**Finding a crystal with a given net spin moment per atom among crystals of space group P-3m1 that contain nitrogen**

This search goes through 11 crystals of space group P-3m1 that contain nitrogen to find one with a net spin moment per atom of 0.13 μB, within 0.02 μB. Candidates are calculated one by one with PBE, using VASP 6.6.1.

From earlier calculations, the mean nearest-neighbour distance of every candidate is already known:

```
candidate  mean nearest-neighbour distance (Å)
Hf4Cr2CN                                2.4126
Zr2CrCN2                                2.2225
Nb2CrWN4                                2.1649
Ti2CrCN2                                2.1088
Cr2CN                                   1.9280
Hf4Cr2BN                                2.4469
Hf2TiCrN4                               2.1936
TiMoN2                                  2.1499
CrMoN2                                  2.0845
ZrHfVN3                                 2.1920
ZrCrN2                                  2.1771
```

Earlier results for crystals of space group P-3m1 that contain nitrogen show that those with a larger mean nearest-neighbour distance mostly have a larger net spin moment per atom. This rule guides the choice of the next candidate.

1. Candidate 1 is Hf4Cr2CN, with a calculated net spin moment per atom of 0.58 μB.
2. To lower the result, we choose a smaller mean nearest-neighbour distance. The candidate CrMoN2 (2.0845 Å) gives 0.05 μB.
3. From the last two results, a straight line points to a mean nearest-neighbour distance near 2.1340 Å. TiMoN2 is nearest among those left, with 2.1499 Å, and gives 0.09 μB.
4. Linear estimate from the last two results: mean nearest-neighbour distance about 2.2153 Å. The nearest remaining candidate, Zr2CrCN2 at 2.2225 Å, gives 0.39 μB.
5. Linear estimate: a mean nearest-neighbour distance of about 2.1596 Å. Nearest candidate left: Nb2CrWN4, with 2.1649 Å. Result: 0.14 μB.

This crystal meets the target of 0.13 μB within the tolerance. The search ends here, after five runs.